Here the strain along [100] under uniaxial stress is varied until the mean nearest-neighbour distance of TiTaWMo (Pmmn) comes to 2.7103 Å, allowing 0.0004 Å either way. Each run is an r2SCAN calculation in VASP 6.6.1. Only the following settings can be run: -3, -1.5, 0, +1.5 and +3 %.

I started at +3 %, which gives 2.7160 Å. The value so far is too high. Since stretching a crystal usually moves its atoms apart, the next setting to try is 0 %, which gives 2.7112 Å.

Still short of the target, though moving the right way, so I continued to -3 %, which gives 2.7063 Å. With the target between the values at -3 % and 0 %, the next setting is -1.5 %. The result is 2.7102 Å. That counts as a match for the target, and the search is finished after four runs.